Which strain along [100] under uniaxial stress gives Y3ScSi6N8O6 (Cm) a uniaxial stress of −1.16 GPa, within 0.20 GPa, is the question here, and calculations with SevenNet-0 in SevenNet settle it. We restrict the runs to -1, -0.5, +0.5 and +1 %, and no intermediate settings are computed.

The first run, at −1 %, gives −2.47 GPa. The search now has a value that is too low. Because more stretching needs more tensile stress, it turns to +0.5 %, and this run produces 1.20 GPa. The two most recent runs define a straight line that meets the target at about −0.46 %. The run at −0.5 %, the nearest available setting, gives −1.22 GPa. That meets the target: at −0.5 %, the result is −1.22 GPa, after three runs in all.